The target is a band gap of 3.0 eV, with a tolerance of 0.1 eV. We compute candidates from 13 crystals that contain scandium one after the other, using revPBE in GPAW. We first relax all structures with PBE and then run the calculations on them. The candidates and their known mean atomic mass are:

```
candidate            mean atomic mass (u)
ScInO3 (R3c)                        41.55
ScCo3B2 (P6/mmm)                    40.56
Sc4GeO8 (C2/m)                      29.27
Sc2In3BN6 (Cm)                      44.10
ScTa (Pmmn)                        112.95
Sc2O3 (P-3m1)                       27.58
ScPb2SbO6 (P4/mmm)                  67.71
Sc2Cu3Ru3C2 (P-4m2)                 60.78
Sc3GaN4 (Cm)                        32.58
YSc2N3 (C2/m)                       36.81
Sc2BiN3 (Immm)                      56.82
Sc2GeSnTe5 (Cm)                    102.14
ScAlInN3 (P3m1)                     38.13
```

Among crystals that contain scandium, a higher mean atomic mass has mostly gone together with a smaller band gap in earlier results, and the search makes use of this.

Candidate one is Sc2Cu3Ru3C2, which yields 0.0 eV. This is too low, so we take a crystal with a lower mean atomic mass next: Sc2O3, whose mean atomic mass is 27.58 u. It gives 3.5 eV. The last two results define a line that meets the target at a mean atomic mass of roughly 32.32 u. We choose Sc3GaN4, with 32.58 u, and get 1.4 eV. To raise the result, we pick Sc4GeO8, whose mean atomic mass is lower at 29.27 u. The calculation gives 3.3 eV. After four runs, we stop the search. Judging from the results and the rule that guides the search, the wanted crystal has a mean atomic mass between 29.27 u and 32.58 u. No remaining candidate has a mean atomic mass in this interval. Of the computed crystals, Sc4GeO8 comes closest, with 3.3 eV.